We search 12 crystals that contain lutetium for one with a band gap of 1.9 eV, allowing 0.1 eV either way. Each candidate is calculated on its own, with PBE in VASP.

Before we start, the table shows the known mean atomic mass of every candidate.

```
candidate          structure  mean atomic mass (u)
LuAu2                 I4/mmm                 189.6
CsRbLu2Se4               P-1                 110.5
LuAlO3                   R3m                  50.0
LuYSi2O7                C2/m                  39.3
LuYSn6                P4/mmm                 122.0
ErLu                 WC type                 171.1
LuGaO3                   R3c                  58.5
Lu4S3O3                   Cm                  84.4
Lu2Sc6CN               Fm-3m                  64.6
LuYSc2O6                  Pm                  45.0
LuAgF4                  R-3m                  59.8
LuFeTe3     cubic perovskite                 122.7
```

To choose well, we use what earlier results show for crystals that contain lutetium, namely that a higher mean atomic mass mostly comes with a smaller band gap. For LuAlO3, the first one we try, the band gap is 3.6 eV. We are above the target, which points to a higher mean atomic mass. The next candidate is Lu4S3O3, with a mean atomic mass of 84.4 u, and it gives 1.9 eV. So this is the crystal we were looking for, and the search stops here after two runs.